vdW-DF-C09 calculations in SIESTA are used to find the pressure at which WO3 (P4/ncc) has a band gap of 1.24 eV, to within 0.01 eV. Only the settings 0, 2, 4 and 8 GPa are open for runs.

At 4 GPa the calculation gives 1.14 eV.

Below target. To find the direction, a second run at 8 GPa: 1.24 eV.

That is near enough to 1.24 eV, so the search ends after two runs.